**Biaxial strain in the (001) plane as a route to a target phonon-limited hole mobility at 300 K in MgZnSe2 (P-4m2)**

For MgZnSe2 (P-4m2), we seek the biaxial strain in the (001) plane at which the phonon-limited hole mobility at 300 K comes to 40.6 cm²/(V s) within 0.5 cm²/(V s), using r2SCAN calculations in VASP. For the mobility, the bands were fitted to HSE06 in VASP, and the electron–phonon couplings come from a GGA in Quantum ESPRESSO. Calculations are available only at 0, +0.75, +1.5 and +2.25 %, so the answer must be chosen from these settings.

Starting at +1.5 % gives 35.0 cm²/(V s).
This is too low, and one run does not show which way to go, so a second run follows at 0 %. It gives 30.2 cm²/(V s).
Because the value moved the wrong way, the direction is reversed and +2.25 % is tried, giving 40.5 cm²/(V s).
The target of 40.6 cm²/(V s) is thereby reached within the tolerance, after three runs in total.